MgZnO2 (P3m1): setting the uniaxial stress by changing the strain along [0001] under uniaxial stress

This search looks for the strain along [0001] under uniaxial stress at which the uniaxial stress of MgZnO2 (P3m1) comes to 2.1 GPa, within 0.2 GPa. Each run uses PBE in Quantum ESPRESSO 7.5. Only the values -1.6, -0.8, +0.8 and +1.6 % can be sampled in the calculations.

A first run at -1.6 % yields -1.7 GPa. The value so far is too low. We know that more stretching needs more tensile stress. The next run therefore used -0.8 %. It gave -0.9 GPa.

A linear estimate from the last two runs puts the target near +2.20 %. The closest setting is +1.6 %. It gives 2.0 GPa. This result lies close enough to the target of 2.1 GPa. The search stops after three runs.

The runs are collected in the table that follows, in the order they were carried out.

| strain (%) | uniaxial stress (GPa) |
|---|---|
| -1.6 | -1.7 |
| -0.8 | -0.9 |
| 1.6 | 2.0 |